# Finding the pressure that gives MgO (rock salt) the density we want

To find the pressure at which the density of MgO (rock salt) comes to 3.433 g/cm³ (within 0.007 g/cm³), I did a series of PBE calculations with CP2K. Keep in mind that the calculations can only be done at 0, 1.5, 3 and 4.5 GPa.

At 1.5 GPa, the first result was 3.414 g/cm³.
With the current value too low, and given that pressure raises the density, the sensible next step was 3 GPa. It produced 3.448 g/cm³.
Neither of the adjacent settings 1.5 GPa and 3 GPa gets within the tolerance, although 3.433 g/cm³ lies between what they give. The best of them is 3 GPa, with 3.448 g/cm³. By linear interpolation the target would be reached at about 2.3 GPa, which is not one of the available settings.